Which of 10 crystals of space group Pnma has a transverse speed of sound of 3.7 km/s within 0.1 km/s? To answer this, the transverse speed of sound was calculated candidate by candidate using MACE-MPA-0+D3(BJ) in MACE 0.3.16. The table below lists the volume per atom of each candidate as known from earlier calculations.

| candidate | volume per atom (Å³) |
|---|---|
| Y2Se2O | 21.4 |
| MgGeO3 | 9.3 |
| Zn2BrN | 18.1 |
| Li3NO4 | 9.2 |
| Al2SnO5 | 11.8 |
| ScTa3O9 | 11.3 |
| Lu3NbO7 | 12.7 |
| Al2GeO5 | 11.2 |
| LaLuSe3 | 26.4 |
| Y3NbO7 | 13.4 |

Among crystals of space group Pnma, a larger volume per atom has mostly gone with a lower transverse speed of sound in earlier results, and the selection was made accordingly.

First, Al2GeO5 was calculated. The result is 4.5 km/s.

Since the value exceeds the target, Zn2BrN was taken next because of its larger volume per atom of 18.1 Å³. The result is 2.0 km/s.

Linear estimate: a volume per atom of about 13.4 Å³. Nearest remaining candidate: Y3NbO7, with 13.4 Å³. Result: 3.6 km/s.

This crystal meets the criterion, and the search stops here.